Among 11 crystals of space group Amm2, the question is which has a mean nearest-neighbour distance of 2.7648 Å, within 0.0400 Å. To answer it, candidates are calculated in turn with PBEsol in VASP. Each candidate's mean atomic mass is known from the start and appears in the following table.

```
candidate      mean atomic mass (u)
Al2GaInSbAs3                     73
NbSi3Ge2C2                       43
TaNb2Co3SiGe2                    80
RuPbTeO3                         81
TaNbW2Mo2                       139
TaNb2W3                         153
LiB2C4                           11
Nb4Cr4CN3                        53
TiSnPb2S6                        77
Zn3Ga2Ag3                        82
SrCdS2O8                         33
```

Within crystals of space group Amm2, the mean nearest-neighbour distance has mostly been larger where the mean atomic mass is higher, according to earlier results. This rule, limited to crystals of space group Amm2, steers the choice of candidates.

The first candidate is TaNbW2Mo2, with a mean nearest-neighbour distance of 2.7165 Å. The value is too low. A higher mean atomic mass should help, so TaNb2W3 (153 u) is next. Its result is 2.7402 Å. This crystal meets the target of 2.7648 Å, and the search stops after two runs.